The volume per atom across crystals that contain selenium and the choice of a candidate

The task is to identify, among 11 crystals that contain selenium, a crystal whose volume per atom equals 18.6 Å³ within 0.4 Å³. Calculations are performed with PBE+D3(BJ) in VASP 6.6.1 for one candidate at a time.

Already available for every candidate is the mean atomic mass, listed in the following table.

| candidate | structure | mean atomic mass (u) |
|---|---|---|
| LaVSe4 | P2/m | 84.3 |
| WMoSe4 | Pmma | 99.3 |
| HfPtSnSe6 | P3m1 | 107.3 |
| VPtSe2S2 | Pm | 78.0 |
| HgPbSe2 | P-6m2 | 141.4 |
| Ti3MoSeS7 | P3m1 | 45.2 |
| Ga3In9TeSe9S2 | P31m | 89.4 |
| Cd4TeSe2S | P3m1 | 95.9 |
| Mo3SnSe8 | Imm2 | 86.5 |
| GaAgSeO | Pmm2 | 68.1 |
| Sb3AsTe4Se2 | Pm | 110.9 |

Since earlier results for crystals that contain selenium show a larger volume per atom mostly accompanying a higher mean atomic mass, this relation serves as a guide in the search. For Ga3In9TeSe9S2, with which the search opens, the result is 28.1 Å³. Because the last result is too high, we move to Ti3MoSeS7, whose mean atomic mass of 45.2 u is lower. The calculation yields 18.3 Å³. That agrees with the target of 18.6 Å³ closely enough, so this is the crystal in question, and the search stops.